A maximum zone-centre phonon frequency without LO shift of 553 cm⁻¹, within 20 cm⁻¹, is wanted from one of 12 crystals that contain tantalum. Calculations with WC in SIESTA test the candidates one after another. The table below shows the volume per atom of each candidate, as found in earlier calculations.

| candidate | structure | volume per atom (Å³) |
|---|---|---|
| TaNbC2 | P4/mmm | 11.07 |
| TaC | rock salt | 11.05 |
| TaNbAl2O8 | Cm | 11.86 |
| TaNbAl6 | Cmmm | 15.68 |
| YTaO4 | Cmmm | 13.13 |
| Ta3Nb | Cmmm | 17.75 |
| LuTaO4 | Cmmm | 12.72 |
| TaMnAlCo | F-43m | 12.82 |
| TaB | rock salt | 11.92 |
| Ta2Al3Co | R-3m | 14.50 |
| TaFeSb | half-Heusler | 17.23 |
| TaSi | rock salt | 16.70 |

Earlier results for crystals that contain tantalum link the two properties: a larger volume per atom usually means a lower maximum zone-centre phonon frequency without LO shift. We use this to choose. TaNbC2 is tried first. Its maximum zone-centre phonon frequency without LO shift is 623 cm⁻¹. The result exceeds the target, so a larger volume per atom is needed. TaB has 11.92 Å³ and gives 602 cm⁻¹. The last two results, joined by a straight line, point to a volume per atom of about 13.90 Å³. Nearest among the remaining crystals is Ta2Al3Co, with 14.50 Å³. Its result is 563 cm⁻¹. So this crystal is the one. The search took three runs.